Finding the strain along [001] under uniaxial stress that gives La2AlRuO6 (I4/m) a chosen density

My aim was to find the strain along [001] under uniaxial stress for which the density of La2AlRuO6 (I4/m) comes to 6.993 g/cm³ with an accuracy of 0.005 g/cm³. I did this with PBE in the unnamed plane-wave code. The settings available to me were -2.4, -1.2, 0, +1.2 and +2.4 %, and no others.

I started at −1.2 % and got 7.043 g/cm³. Because stretching a crystal usually lowers its density, and my value was too high, I tried +1.2 % next and obtained 6.995 g/cm³. Because this result is within the tolerance of the target, I did not need any further runs.